At what biaxial strain in the (010) plane does the density of TaWMo4P6 (Pmm2) come to 8.823 g/cm³, to within 0.020 g/cm³? I looked for it with PET-MAD-S 1.6, run in UPET. The settings available to me are -1.6, -0.8, 0, +0.8 and +1.6 %, and nothing in between.

I started at -1.6 %. That gives 9.012 g/cm³. The current value is too high. The relevant fact here is that stretching a crystal usually lowers its density. Following it, the next setting is 0 %. That run gives 8.817 g/cm³. That is within the tolerance, so the search stops here. For exactly 8.823 g/cm³, interpolation between the runs gives about -0.049 %.